Minimum direct gap across crystals that contain nitrogen: a search for a target value

Which of 11 crystals that contain nitrogen has a minimum direct gap of 5.796 eV, within 0.200 eV? We calculate the minimum direct gap candidate by candidate with PBE0 in VASP 6.6.1. Before these calculations, we relax the crystal structures with PBEsol. The candidates and their known mean atomic mass are:

| candidate | mean atomic mass (u) |
|---|---|
| Al2InN3 (P3m1) | 35.13 |
| Li2SnN2 (P-3m1) | 32.12 |
| ScAlInN3 (Cm) | 38.13 |
| Li2CN2 (I4/mmm) | 10.78 |
| Na6BiN (P-6m2) | 45.12 |
| ZnSiN2 (Pna2_1) | 30.37 |
| Sn3N4 (P6_3/m) | 58.88 |
| MgGaInSnN4 (Pm) | 47.95 |
| Y2AsN (P3m1) | 66.69 |
| GaIn5As2N4 (P31m) | 70.81 |
| YAlN2 (P3m1) | 35.98 |

Among crystals that contain nitrogen, a higher mean atomic mass has mostly gone together with a smaller minimum direct gap in earlier results, and the search makes use of this. Candidate one is Sn3N4, which yields 2.071 eV. To raise the result, we pick ZnSiN2, whose mean atomic mass is lower at 30.37 u. The calculation gives 5.921 eV. That is within the tolerance, so the search has found its crystal.